Which of 14 crystals that contain chromium has a density of states at the Fermi level of 0.455 states/eV per atom, within 0.020 states/eV per atom? The density of states at the Fermi level is calculated for one candidate at a time with PBE in the unnamed code. Known values of mean atomic mass for all candidates:

```
candidate,mean atomic mass (u)
RbYCr2O6 (P4/mmm),37.4
Cr2Fe2Ni (Fmm2),54.9
TaCr2MoCN3 (P3m1),54.4
Mn3CrTe4 (C2/m),90.9
Cr2MoCN2 (Amm2),40.0
HfCr2 (cubic Laves),94.2
CsYCr2O6 (P4/mmm),42.2
Cr2NiTe4 (C2/m),96.2
Cr3Si (Pm-3n),46.0
CrReO6 (P4/mmm),41.8
CrWO6 (P4/mmm),41.5
KYCr2O6 (P4/mmm),32.8
ZrCr2N3 (Immm),39.5
CrSn2 (P6_422),96.5
```

The choice follows a trend from earlier results for crystals that contain chromium: where the mean atomic mass is higher, the density of states at the Fermi level is mostly higher as well.

CrReO6 is calculated first and gives 0.316 states/eV per atom.

This is too low, so the next candidate has a higher mean atomic mass: TaCr2MoCN3, at 54.4 u. It gives 0.384 states/eV per atom.

The last result is below the target, so Mn3CrTe4 follows, whose mean atomic mass of 90.9 u is higher. It yields 0.462 states/eV per atom.

The result meets the target, so this crystal ends the search.